At which thickness of a film with (001) faces does the surface energy of WGe2 (I4/mmm) come to 1.81 J/m², within 0.01 J/m²? We answer this with PBEsol calculations in Quantum ESPRESSO. Runs are available at 4.1, 8.2, 12.3 and 16.4 Å and at no other setting.

The search begins at 4.1 Å, which gives 1.72 J/m². Because the first run sits at an extreme setting and falls short of the target, every remaining candidate lies on one side of it. The next run uses 12.3 Å and yields 1.81 J/m². That meets the target of 1.81 J/m² within the tolerance, and the search stops after two runs.